Question: at what strain along [11-20] under uniaxial stress is the mean nearest-neighbour distance of CdPbSe2 (P6_3mc) equal to 2.671 Å, within 0.001 Å? Method: LDA calculations with SIESTA. The choice is limited to -4.5, -3, -1.5 and 0 %, the only settings at which runs can be made.

A first run at −3 % gives 2.674 Å.

Because stretching a crystal usually moves its atoms apart, a value that is too high points to −4.5 %. That run gives 2.671 Å. The result is within the tolerance, so no more runs are needed. The search took two runs.